At which biaxial strain in the (001) plane does the volume per atom of FeNiN (P4/mmm) reach 10.04 Å³, within 0.01 Å³? Calculations with PBE in SIESTA are used to find it. Calculations are limited to 0, +0.5, +1 and +1.5 %.

A first calculation at 0 % yields 9.81 Å³. Stretching a crystal usually gives it more volume. With the value too low, +0.5 % is the next setting, and it yields 9.90 Å³.

A linear estimate from the last two runs puts the target near +1.28 %. The next run is at +1.5 %, the closest setting available, and gives 10.04 Å³. This matches the target within tolerance. Three runs in total.